# Ge3N4 (P6_3/m): finding the biaxial strain in the (0001) plane that gives the wanted volume per atom

For Ge3N4 (P6_3/m), which biaxial strain in the (0001) plane gives a volume per atom of 12.461 Å³? A result within 0.010 Å³ counts. We find out with PET-OMAD-S in UPET. Pick from 0, +0.5, +1 and +1.5 %. Those are the only settings we can run.

The first run, at 0 %, gives 12.367 Å³. The last value was too low. Since stretching a crystal usually gives it more volume, the right move is toward +1 %. The result there is 12.558 Å³. A straight line through the last two runs reaches the target at about +0.49 %. The nearest available setting is +0.5 %. It gives 12.462 Å³. The search ends here, after three runs, since this result meets the target within the tolerance.